Among 9 crystals of two elements, a crystal is sought whose density of states near the Fermi level is 0.496 states/eV per atom, within 0.020 states/eV per atom. Each candidate is calculated in turn with PBE+SOC, using VASP 6.6.1. Before these calculations, the structures were relaxed with PBE, which is not the method used here.

Known values of the mean atomic mass for the candidates are as follows.

| candidate | structure | mean atomic mass (u) |
|---|---|---|
| SiPb | I-4m2 | 117.6 |
| NbC | rock salt | 52.5 |
| MoGe2 | I4/mmm | 80.4 |
| GePb | I-4m2 | 139.9 |
| NbN | P-62m | 53.5 |
| SnPb | I-4m2 | 163.0 |
| MoN | P-62m | 55.0 |
| GaPb | I-4m2 | 138.5 |
| Li5Sn2 | R-3m | 38.9 |

The choice is guided by earlier results for crystals of two elements: in these, a higher mean atomic mass mostly accompanies a higher density of states near the Fermi level. For the first candidate, GePb, the density of states near the Fermi level is found to be 0.534 states/eV per atom. The result exceeds the target, so the search turns to a lower mean atomic mass. With GaPb, whose mean atomic mass is 138.5 u, the value is 0.495 states/eV per atom. This matches the target of 0.496 states/eV per atom within the tolerance, so the search is complete.